This section searches for the share of W replaced by V that gives WS2 (sheet) a maximum gap near the Fermi level of 1.71 eV, within 0.03 eV, using LDA in SIESTA 5.4.2. Before these calculations, the structures had been relaxed with PBEsol. The available settings are 0, 8.33, 14.29 and 25 %. Calculations at any other setting cannot be requested.

Our first setting is 25 %. The result is 1.45 eV.
The first run used the setting at one end of the available range, and its result was too low. That leaves only the settings on one side, so the workflow moves on to 8.33 %, which gives 1.71 eV.
With 1.71 eV at 8.33 %, the target is met, after two runs.